**Searching indium-doped crystals for one with a wanted change in volume per atom**

I looked for a crystal with a change in volume per atom of 5.9 %, within 0.2 %, among 13 indium-doped crystals, working through them one at a time with SevenNet-l3i5+D3(BJ) in SevenNet. For each candidate, the distance to the site's neighbours is known from earlier calculations. Here they are:

```
candidate  crystal structure                      defect  mean distance to neighbours (Å)
Si3Ge3N8                  Pm  In-doped, cell of 28 atoms                           2.0473
GeSnO4               P-42_1m  In-doped, cell of 24 atoms                           2.1309
ZrHfGe2O8              I-4m2  In-doped, cell of 36 atoms                           1.9897
Si5GeN8                   Pm  In-doped, cell of 28 atoms                           2.0237
MgZn3O4                I-42m  In-doped, cell of 32 atoms                           2.0934
HfTiS4                  P3m1  In-doped, cell of 24 atoms                           2.5942
CdP2                  I4_122  In-doped, cell of 24 atoms                           2.6665
CdPbI4                  R-3m  In-doped, cell of 24 atoms                           3.0540
Mg3SeS2                 P3m1  In-doped, cell of 24 atoms                           2.5594
CaF2                    Pnma  In-doped, cell of 24 atoms                           2.4540
ZrHfO4                 P-4m2  In-doped, cell of 24 atoms                           2.1636
La2MgGeO6                R-3  In-doped, cell of 40 atoms                           2.1204
MgZn2CdS4               Amm2  In-doped, cell of 32 atoms                           2.5044
```

Among indium-doped crystals, a larger distance to the site's neighbours has mostly gone with a smaller change in volume per atom in earlier results, which helped decide which candidate to try.

The first candidate was In-doped CaF2, with a change in volume per atom of 2.5 %. The value fell short, so I went on to In-doped Si5GeN8, whose distance to the site's neighbours of 2.0237 Å is smaller. It came out at 5.8 %. That matches 5.9 %, so this crystal is the one the search was after.